Screening crystals with the half-Heusler structure for a chosen maximum zone-centre phonon frequency without LO shift

Here is a search problem. Which of these 13 crystals with the half-Heusler structure has a maximum zone-centre phonon frequency without LO shift of 222.1 cm⁻¹ to within 7.0 cm⁻¹? We answer it with UPET at the PET-OMAD-S level, one candidate after another. Here is the volume per atom of each candidate, taken from earlier calculations.

\begin{tabular}{lr}
\hline
candidate & volume per atom (Å³) \\
\hline
PdPtSi & 15.1 \\
LuPdSb & 22.3 \\
NbRuSb & 19.1 \\
NaSrAs & 30.4 \\
HfInAu & 21.7 \\
MgNiBi & 19.7 \\
BaClF & 26.5 \\
TiNiGe & 14.6 \\
TiAlAu & 18.4 \\
NaSrP & 28.4 \\
LiCdN & 12.5 \\
LiMgP & 17.7 \\
ScPdSb & 20.8 \\
\hline
\end{tabular}

Earlier results for crystals with the half-Heusler structure show that those with a larger volume per atom mostly have a lower maximum zone-centre phonon frequency without LO shift. We use this to guide the choice.

The first candidate is PdPtSi. Its maximum zone-centre phonon frequency without LO shift comes out as 326.0 cm⁻¹.

That's above the target. Next is LuPdSb, whose volume per atom is larger at 22.3 Å³, and it gives 151.8 cm⁻¹.

A linear estimate from the last two results suggests a volume per atom of roughly 19.4 Å³. We take NbRuSb, whose volume per atom of 19.1 Å³ is nearest, and get 219.3 cm⁻¹.

This crystal meets the target, and we have found it after three runs.